**Finding the pressure that gives Ga3InAs2N2 (Pm) the wanted volume per atom**

For Ga3InAs2N2 (Pm), we search for the pressure that gives a volume per atom of 16.715 Å³ within 0.100 Å³, calculating each setting with PBE in CP2K. Keep in mind that calculations are available only at 0, 4, 8 and 12 GPa, so the answer has to be one of these settings.

The calculation at 0 GPa comes out at 18.688 Å³. So far the result is too high. Recall that pressure lowers the volume per atom. Following that, we try 8 GPa next and obtain 17.223 Å³.

Fitting a straight line to the last two results suggests 10.8 GPa. Rounding to the nearest available setting, we run 12 GPa and get 16.680 Å³. This meets the target of 16.715 Å³ within the tolerance, so no further runs are needed.

Below, the runs described above are listed in the order in which they were carried out.

\begin{tabular}{lr}
\hline
pressure (GPa) & volume per atom (Å³) \\
\hline
0 & 18.688 \\
8 & 17.223 \\
12 & 16.680 \\
\hline
\end{tabular}